Which of 12 crystals that contain antimony reaches a minimum direct gap of 3.854 eV, to within 0.100 eV? Candidates are calculated in turn with HSE06@PBE in GPAW. Before these calculations, the geometries were relaxed with PBE. The mean atomic mass of each candidate is already known and listed below.

| candidate | mean atomic mass (u) |
|---|---|
| Ba2AgSb (Heusler) | 126 |
| K2NbSbO6 (Fm-3m) | 39 |
| Al3SbAs2 (Imm2) | 59 |
| AlB4SbAs4 (Cm) | 49 |
| Al2Ga2SbAs3 (Cm) | 67 |
| Na2BiSbO6 (R3) | 47 |
| AuSn2SbO6 (Pmm2) | 65 |
| Al2Ga3Sb2As3 (Imm2) | 73 |
| SbPO5 (Cc) | 33 |
| KSbS2 (C2/c) | 56 |
| Cs2Na2Sb2O5 (Cm) | 58 |
| AlGaBSb3 (C222_1) | 79 |

For crystals that contain antimony, earlier results link a higher mean atomic mass with a smaller minimum direct gap in most cases, which indicates where to look next.

The search opens with Al3SbAs2, at 1.812 eV. The next candidate, K2NbSbO6, has a lower mean atomic mass of 39 u, chosen because the last result was too low. Its result is 3.915 eV. This is the crystal that matches 3.854 eV, found after two runs.